Among 9 crystals that contain calcium, I searched for the one whose effective electron mass is 0.42 mₑ, with a tolerance of 0.02 mₑ. I calculated the effective electron mass for each candidate in turn using PBE in PySCF. The atomic positions and cell shapes come from a relaxation that I had done before with PBEsol. Earlier calculations give the band gap for every candidate. I list them below.

| candidate | band gap (eV) |
|---|---|
| CaI2 (Pnnm) | 3.36 |
| Ca3PF3 (Pm-3m) | 2.27 |
| Ca3PH3 (Pm-3m) | 2.21 |
| Ca3AsN (Pm-3m) | 0.63 |
| CaCdF4 (Cmmm) | 4.55 |
| Ca3PCl3 (Pm-3m) | 1.83 |
| CaBr2 (Pnnm) | 4.61 |
| CaCl2 (Pnnm) | 5.40 |
| Ca2TiSnO6 (Pmm2) | 2.74 |

For crystals that contain calcium, earlier results suggest that the effective electron mass is mostly larger when the band gap is larger. I used this rule to pick candidates. I started with Ca3PH3, which gave 0.60 mₑ. This was too high, so I chose a crystal with a smaller band gap next: Ca3PCl3, whose band gap is 1.83 eV. It gave 0.41 mₑ. That meets the target of 0.42 mₑ within the tolerance, so this is the crystal I wanted, found after two runs.